# Finding the strain along [110] under uniaxial stress that gives GeO2 (rutile) a chosen uniaxial stress

The aim here is to find the strain along [110] under uniaxial stress at which GeO2 (rutile) has a uniaxial stress of 3.54 GPa, within 0.90 GPa. The uniaxial stress was calculated with r2SCAN-L in VASP 6.6.1. Runs could be performed only at -2, -1, +1 and +2 %.

A first run at +2 % gives 7.78 GPa.
At this point the value is too high. It is known that more stretching needs more tensile stress. Following this, we chose +1 %, which gives 4.01 GPa.
This is within the tolerance of the target, and the search ends here.